## Finding the strain along [010] under uniaxial stress that gives Hf3NbO8 (P2/m) the required density

To find the strain along [010] under uniaxial stress that gives Hf3NbO8 (P2/m) a density of 8.312 g/cm³ (within 0.004 g/cm³), we ran a series of PBE calculations in VASP 6.6.1. For this question, the choice is limited to 0, +1, +2 and +3 %, since those are the only settings at which runs are possible.

We start at 0 %. This gives 8.338 g/cm³. The current value is too high, and stretching a crystal usually lowers its density. This points to +1 % as the next setting. The run gives 8.311 g/cm³. That result is close enough to the target, and the search ends.